**Finding the pressure that gives MgGeO3 (P4mm) a chosen volume per atom**

We seek the pressure at which MgGeO3 (P4mm) has a volume per atom of 11.422 Å³, to within 0.008 Å³, and we use PBE+D3(BJ) in GPAW 26.7.0 to find it. We can run the calculation only at 0, 0.5, 1 and 1.5 GPa.

The search opens with a run at 0 GPa. It yields 11.473 Å³.
So far the value is too high. Given that pressure lowers the volume per atom, the search turns to 0.5 GPa, where the calculation yields 11.419 Å³.
The result is close enough to the target of 11.422 Å³, so no further run is needed.
An interpolation between the runs puts the exact value of 11.422 Å³ near 0.472 GPa.